Calculations with r2SCAN in GPAW 26.7.0 are used to find the biaxial strain in the (111) plane at which the strain normal to the plane of BaS (rock salt) comes to -1.42 %, allowing a deviation of 0.10 %. Calculations can be performed only at the following settings: -1.5, -0.75, +0.75 and +1.5 %.

At -1.5 %, the starting point, the result is 1.35 %. The next run uses -0.75 % and gives 0.68 %. This setting was chosen because the value so far was too high, and a crystal that is stretched in a plane usually gets thinner across it. On a linear estimate from the preceding two runs, the target should be met near +1.60 %. The next run is at +1.5 %, the nearest setting available, and gives -1.37 %. The result is thus close enough to the target, and the search is complete after three runs.